### Which of the sheets that contain tin has the electron affinity we want

Among 10 sheets that contain tin, I searched for one with an electron affinity of 4.234 eV, within 0.070 eV. The calculations used r2SCAN in VASP, one candidate per run. I took structures that had already been relaxed with rev-vdW-DF2. Earlier calculations give the band gap of each candidate. Here they are:

```
candidate,form,band gap (eV)
PtSnP2Se6,single layer,1.11
GeSnSb4Te8,single layer,0.69
GeSnS3,single layer,2.12
Sn2SeS,single layer,1.46
SnO,2 layers,2.42
HfSnO3,2 layers,2.91
SnSe,2 layers,1.07
CdSnP2S6,single layer,2.16
SnPbO2,single layer,2.97
SnSb2Te4,2 layers,0.46
```

I went by a trend seen in earlier results for sheets that contain tin. Those with a larger band gap mostly have a smaller electron affinity.

1. I started with HfSnO3, which gives 2.365 eV.
2. The result is below the target. I moved to a crystal with a smaller band gap, GeSnSb4Te8 with 0.69 eV. It comes out at 4.125 eV.
3. The linear estimate from the last two results points to a band gap near 0.55 eV. The closest remaining candidate is SnSb2Te4, with 0.46 eV. Its result is 4.231 eV.

So this is the crystal that meets 4.234 eV.